### Finding the strain along [001] under uniaxial stress that gives CsCdF3 (cubic perovskite) a chosen volume per atom

What strain along [001] under uniaxial stress brings the volume per atom of CsCdF3 (cubic perovskite) to 18.078 Å³? We accept anything within 0.020 Å³ and find it with r2SCAN calculations in VASP. Keep in mind that runs are possible only at 0, +1.2, +2.4 and +3.6 %, and at no other setting.

First we try +2.4 %. The result is 18.297 Å³. The result is too high. It helps to recall that stretching a crystal usually gives it more volume. Following that, we try +1.2 %, which gives 18.185 Å³. Putting a straight line through the last two results puts the target at roughly +0.1 %. The closest setting is 0 %, and there we get 18.073 Å³. Close enough, so no further runs are needed.